We want the biaxial strain in the (010) plane that brings the volume per atom of AlGaO3 (C2/m) to 11.059 Å³. A deviation of up to 0.030 Å³ is accepted. The runs use RPBE, in SIESTA. The available settings are 0, +1.2, +2.4 and +3.6 %. No others can be run.

At +3.6 %, the starting point, the value is 11.269 Å³.

The current value is too high. It is known that stretching a crystal usually gives it more volume. This points towards +1.2 %, which gives 10.851 Å³.

On a straight line through the last two results, the target lies at about +2.4 %. At +2.4 %, the nearest available setting, we get 11.056 Å³.

That is close enough to 11.059 Å³. The search stops after three runs.